Task: find the biaxial strain in the (100) plane at which the band gap of GeSnS4 (I-4) reaches 3.189 eV, within 0.010 eV. Calculations use MVS in VASP. The input structures had already been relaxed using HSE06. The calculations cover 0, +1.5, +3 and +4.5 %. No other settings are available.

At 0 %, the first calculation gives 3.342 eV. Too high on the first run, which used an end setting. The remaining settings all lie on one side. Next: +1.5 %. Result: 3.275 eV. The last two points, joined by a straight line, hit the target near +3.4 %. Next run: +3 %. Result: 3.187 eV. This falls within the tolerance, and the search is done.

Table of all runs, in the order performed:

| strain (%) | band gap (eV) |
|---|---|
| 0 | 3.342 |
| 1.5 | 3.275 |
| 3 | 3.187 |